I looked for the biaxial strain in the (0001) plane at which ZnCdSeS (R3m) has a strain normal to the plane of −0.6 %, allowing 0.1 % either way, using Stillinger-Weber in LAMMPS. As it stands, we can compute results at -1, -0.5, +0.5 and +1 % and at no other settings.

The calculation at +0.5 %, the first of the series, gave −0.3 %.

It is known that a crystal that is stretched in a plane usually gets thinner across it. As the value was too high, the next run used +1 %, and the result was −0.7 %.

As this is within the tolerance, no further runs were needed. The search took two runs in total.